# Finding the biaxial strain in the (0001) plane that gives TaW3SeS7 (P3m1) the wanted strain normal to the plane

We searched for the biaxial strain in the (0001) plane that brings the strain normal to the plane of TaW3SeS7 (P3m1) to 0.43 % within 0.09 %, calculating each setting with PBE+D3(BJ) in VASP. Calculations are available only at -3, -1.5, +1.5 and +3 %, so the answer is limited to these settings.

At +3 %, the starting point, the result is -0.86 %.

Given that a crystal that is stretched in a plane usually gets thinner across it, a value that is too low points toward -1.5 %, and the run there gave 0.45 %.

That is close enough to the target, 0.43 %, and the search stops here after two runs.

By interpolation between the runs, 0.43 % itself corresponds to about -1.43 %.